Screening of crystals with the zinc-blende structure by band gap

A band gap of 3.3 eV, within 0.1 eV, was sought among 8 crystals with the zinc-blende structure by calculating one candidate at a time with TPSS in Quantum ESPRESSO. Relaxation of the crystal structures had been carried out with PBE before these calculations.

The mean atomic mass of each candidate is already known and is listed below.

```
candidate  mean atomic mass (u)
TcN                        55.5
BN                         12.4
BP                         20.9
MgS                        28.2
NaS                        27.5
BeS                        20.5
CaSi                       34.1
ZnS                        48.7
```

For crystals with the zinc-blende structure, earlier results indicate that the band gap is mostly smaller where the mean atomic mass is higher. This was taken into account when the candidates were chosen. For ZnS, the first candidate, the calculation gave 2.2 eV. This result is too low, so a candidate with a lower mean atomic mass was taken next: CaSi, with a mean atomic mass of 34.1 u. It gave 0.0 eV. The calculation for CaSi contradicted the rule of thumb by moving away from the target. Other factors besides the mean atomic mass are therefore involved, and the search was continued. A crystal with a lower mean atomic mass was needed after this low value, and BN, at 12.4 u, was calculated, giving 4.6 eV. By a linear estimate from the two latest results, the target corresponds to a mean atomic mass of about 18.5 u. The closest remaining candidate, BeS at 20.5 u, yielded 3.3 eV. Since the result corresponds to the target of 3.3 eV, this crystal was taken as the one sought.